Our goal: tune the biaxial strain in its plane until the maximum zone-centre phonon frequency without LO shift of Hf3TeS5 (single layer) comes to 304 cm⁻¹, to within 1 cm⁻¹. Each run is a PBE calculation done in GPAW. Keep in mind that runs are possible only at 0, +1.5, +3 and +6 %, and at no other setting.

The first run is at 0 %, and it gives 308 cm⁻¹. Starting at the edge of the available settings gave a value above what we want. Nothing lies past that edge, so the search can only continue inward, with +3 %. That run gives 300 cm⁻¹. The linear estimate from the last two runs is about +1.5 %. We take +1.5 %, the nearest setting we have, which gives 304 cm⁻¹. Close enough, so no further runs are needed.